### Finding the biaxial strain in the (001) plane that gives Y2ZnRh (P4/mmm) a target maximum zone-centre phonon frequency without LO shift

For Y2ZnRh (P4/mmm), the biaxial strain in the (001) plane is varied until the maximum zone-centre phonon frequency without LO shift reaches 159.16 cm⁻¹ within 0.70 cm⁻¹. Each run is a MACE-MPA-0 calculation in MACE 0.3.16. Results are available for -3, -1.5, 0, +1.5 and +3 %, and nowhere in between.

A first calculation at 0 % yields 149.19 cm⁻¹. Too low so far. A single point cannot tell which way the value moves, so another run is made at -3 %, giving 144.95 cm⁻¹. That step moved away from the target. Going to the other side, the run at +3 % gives 158.76 cm⁻¹. That result is close enough to 159.16 cm⁻¹, and the search stops after three runs.